We want the pressure at which TiVSi (R3m) has a mean nearest-neighbour distance of 2.398 Å, to within 0.003 Å. To find it we run r2SCAN in VASP at several settings. Calculations can be done at 0, 3, 6 and 12 GPa, and at no other setting.

At 0 GPa the result is 2.428 Å. The current result is too high. It helps to recall that pressure usually brings the atoms closer together. Following that, we moved to 3 GPa, with a result of 2.412 Å. From the last two runs, a straight line predicts the target at roughly 5.6 GPa. The nearest setting on offer is 6 GPa. It yields 2.398 Å. This is within the tolerance, and the search is complete after three runs.

The runs described above are listed below in the order in which they were made.

```
pressure (GPa)  mean nearest-neighbour distance (Å)
0                                             2.428
3                                             2.412
6                                             2.398
```